We ask at which biaxial strain in the (0001) plane the in-plane stress of GaAlAs2 (P3m1) reaches 1.573 GPa, within 0.200 GPa, and answer this with PET-OMAD-S+D3(BJ) calculations in UPET 0.3.1. It should be kept in mind that the calculations were restricted to -1.5, -0.75, +0.75 and +1.5 %.

We begin at -1.5 %, where the calculation yields -2.574 GPa.
The current value is too low, and the physics offers a clear guide here: more stretching needs more tensile stress. Following this, the search turns to -0.75 %, where the value is -1.214 GPa.
Fitting a straight line to the last two results gives an estimate of about +0.79 %. The nearest available choice is +0.75 %, where the calculation returns 1.140 GPa.
The value approached the target but did not reach it. Moving on to +1.5 %, the result is 2.268 GPa.
It is not possible to reach 1.573 GPa within the tolerance with the available settings. The two neighbouring settings +0.75 % and +1.5 % give results on either side of it, the closer being +0.75 % at 1.140 GPa. Taking a straight line between them, the target would correspond to about +1.04 %.